Which of 12 crystals of space group P-4m2 has a band gap of 2.620 eV, within 0.100 eV? Candidates are calculated one at a time with r2SCAN in the unnamed plane-wave code. The table below gives the formation energy of each candidate. All values come from earlier calculations.

| candidate | formation energy (eV/atom) |
|---|---|
| Ti2Al2NiCu2Pt | -0.636 |
| Tl6BiSb5 | 0.104 |
| Ti2Al2Cu2PdPt | -0.673 |
| Zr4Hf2Ni3Pt3Ge6 | -0.954 |
| TlCuSnN2 | 0.683 |
| Ti2Pt2SiGe | -1.022 |
| MgZn2PbTe4 | -0.564 |
| GaInSb2 | -0.221 |
| NbAlO4 | -2.879 |
| Zr3HfO8 | -3.728 |
| ZnCdO2 | -1.370 |
| TaBiO4 | -2.127 |

Earlier results for crystals of space group P-4m2 show that those with a higher formation energy mostly have a smaller band gap. This guides the choice among the candidates.

The search starts with ZnCdO2, which gives 0.370 eV.

The result is below the target. A lower formation energy is chosen next: Zr3HfO8, with -3.728 eV/atom, which gives 4.694 eV.

A linear estimate from the last two results places the target near a formation energy of -2.597 eV/atom. The closest remaining candidate is NbAlO4, at -2.879 eV/atom, which gives 2.619 eV.

This crystal meets the target within the tolerance. The search is complete.